Biaxial strain in the (10-10) plane required for a target in-plane stress in HfWN2 (P-6)

At which biaxial strain in the (10-10) plane does the in-plane stress of HfWN2 (P-6) come to -8.3 GPa, to within 1.0 GPa? Calculations with LDA in SIESTA are used to find out. Only the settings -1.6, -0.8, +0.8 and +1.6 % can be run.

The search starts at +0.8 %, with a result of 5.0 GPa.

The last value is too high. Because more stretching needs more tensile stress, the search moves to -0.8 %. The result there is -5.2 GPa.

A straight line through the last two points meets the target at about -1.29 %, so the next run is at -1.6 %, the nearest available setting. It gives -10.6 GPa.

The search ends without a match. Between the adjacent settings -1.6 % and -0.8 % the result crosses the target of -8.3 GPa, yet both results lie outside the tolerance. Best result: -10.6 GPa, at -1.6 %. Estimated setting for -8.3 GPa by linear interpolation: about -1.26 %.